# ZrReTeS3 (P3m1): adjusting the biaxial strain in the (0001) plane to match a given density of states near the Fermi level

In this exercise we ask at which biaxial strain in the (0001) plane the density of states near the Fermi level of ZrReTeS3 (P3m1) reaches 0.76 states/eV per atom, within 0.01 states/eV per atom. We answer it with PBE calculations in CP2K 2026.2. A relaxation with PBE+D3(BJ) provided the crystal structures for these calculations. The available settings are limited to -1.2, 0, +1.2 and +2.4 %.

Our first try is at -1.2 %, and it comes out at 0.91 states/eV per atom. We began at one end of the range and got a value above the target. The search can only continue in one direction now. Trying +1.2 % gives 0.76 states/eV per atom. The result falls within the tolerance, so the search is finished after two runs.